## Matching a prescribed density of states near the Fermi level within a set of crystals that contain tantalum

One at a time, 11 crystals that contain tantalum are calculated with PBEsol in Quantum ESPRESSO until one gives a density of states near the Fermi level of 0.541 states/eV per atom within 0.040 states/eV per atom. For each candidate, the volume per atom from earlier calculations is shown below.

| candidate | structure | volume per atom (Å³) |
|---|---|---|
| Ta3Nb | P2/m | 17.65 |
| TaPb2BiO6 | P4/mmm | 15.01 |
| TiTaNb2 | Pmmm | 17.20 |
| Ti3Ta3Al2 | R32 | 16.57 |
| Ta2Nb3N5 | R-3m | 10.49 |
| TaNb | R-3m | 17.99 |
| TiTaW2 | Pmmm | 16.03 |
| TaNb2W5 | I4/mmm | 16.28 |
| TiTaVC2 | R3m | 11.34 |
| Sc3Ta3Al2N2 | Amm2 | 15.31 |
| HfTa3C4 | P4/mmm | 11.22 |

Guided by earlier results for crystals that contain tantalum, in which a larger volume per atom mostly accompanies a higher density of states near the Fermi level, the search picks candidates accordingly.

Starting with TaPb2BiO6 yields 0.190 states/eV per atom. A larger volume per atom is needed, and Ti3Ta3Al2 (16.57 Å³) is calculated next, returning 1.391 states/eV per atom. From a straight line through the two latest points, the target lies near a volume per atom of 15.47 Å³. We calculate Sc3Ta3Al2N2, at 15.31 Å³, and obtain 0.556 states/eV per atom. Since this agrees with the target of 0.541 states/eV per atom, the search ends with this crystal.